**Tuning the transverse strain of GeSn (wurtzite) by strain along [11-20] under uniaxial stress**

Goal: find the strain along [11-20] under uniaxial stress that brings the transverse strain of GeSn (wurtzite) to -0.272 %, give or take 0.030 %. Method: PBE, code: the unnamed code. Calculations can be done at -1.6, -0.8, +0.8 and +1.6 %, and at no other setting.

Our first setting is +0.8 %. It gives -0.172 %. Our last value was too high, and since a crystal that is stretched in one direction usually shrinks across it, we know where to look next. The run at +1.6 % gives -0.335 %. The search ends without a match. The target of -0.272 % lies between the results for +0.8 % and +1.6 %, which are neighbouring settings, but neither result is within the tolerance. The closer one is +1.6 %, with -0.335 %. A straight line between the two results reaches the target at about +1.29 %.